Finding a target volume per atom among crystals that contain nitrogen

In this part I wanted to find out which of 12 crystals that contain nitrogen has a volume per atom of 8.82 Å³, within 0.10 Å³. I calculated the volume per atom for one candidate at a time with PBEsol+D4 in the unnamed plane-wave code. For every candidate the mean atomic mass was known beforehand, as shown in the table.

```
candidate          mean atomic mass (u)
AlN (rock salt)                      20
TaN (P-62m)                          97
Ta2N (CdI2 type)                    125
GaN (zinc blende)                    42
BN (P6_3/mmc)                        12
HfN (rock salt)                      96
TaN (rock salt)                      97
AlN (wurtzite)                       20
GaN (wurtzite)                       42
ZrN (rock salt)                      53
AlN (zinc blende)                    20
BN (zinc blende)                     12
```

Earlier results for crystals that contain nitrogen show that those with a higher mean atomic mass mostly have a larger volume per atom. I used this to guide my choice.

I began the search with TaN (rock salt) and obtained 10.38 Å³. To bring the result down, I went to ZrN, which has a lower mean atomic mass (53 u). Its result was 11.68 Å³. Against my expectation, ZrN moved the result away from the target. So other things besides the mean atomic mass must play a role, and I carried on. Because the result was too high, I looked for a lower mean atomic mass and chose BN (P6_3/mmc) at 12 u. I got 8.78 Å³. So this is the crystal I was searching for, and I stopped at this point.